Among 9 crystals that contain bismuth, we looked for a formation energy of -2.4434 eV/atom, within 0.1000 eV/atom. The formation energy was computed with PBEsol in VASP for one candidate at a time.

Below, the candidates are listed with their known mean atomic mass.

| candidate | mean atomic mass (u) |
|---|---|
| InCuPdBi (P3m1) | 123.4 |
| Ca2TaBiO6 (P4/mmm) | 56.6 |
| CuBi2 (I4/mcm) | 160.5 |
| LiBiO2 (I4_1/amd) | 62.0 |
| MnBiO3 (R3) | 62.4 |
| PdBi2 (P31m) | 174.8 |
| LaScAlBiO6 (P4_2/m) | 51.6 |
| Ti2AlBiO6 (R3) | 42.8 |
| Ni3Bi4 (C2/m) | 144.6 |

For crystals that contain bismuth, earlier results show that the formation energy is mostly higher where the mean atomic mass is higher. The search made use of this.

The first calculation, for MnBiO3, gives -1.4902 eV/atom.

The result exceeds the target. Ti2AlBiO6, with its lower mean atomic mass of 42.8 u, gives -2.4797 eV/atom.

The result lies within the tolerance. This crystal is the one sought for a target of -2.4434 eV/atom, found after two runs.